Search for the share of Ta replaced by Hf that brings the density of states near the Fermi level of Ta6In5 (P6_3/mmc) to 0.75 states/eV per atom, within 0.04 states/eV per atom. The values are calculated with PBE in the unnamed plane-wave code. Runs can be made only at 0, 25, 66.7, 75 and 100 %. Settings in between cannot be run.

The search begins at 75 %, with a result of 0.85 states/eV per atom.

The result exceeds the target. To find the direction, a second run is made at 100 %. Result: 0.91 states/eV per atom.

The last two runs define a straight line. It hits the target near 33.3 %. The run at 25 %, the nearest setting, gives 0.64 states/eV per atom.

By a linear estimate the target lies near 55.6 %. The nearest setting available is 66.7 %. Result: 0.83 states/eV per atom.

The target of 0.75 states/eV per atom sits between two neighbouring settings, 25 % and 66.7 %. Neither result is within the tolerance. The best available choice is 66.7 %, which gives 0.83 states/eV per atom. A linear estimate places the target at about 49.1 %.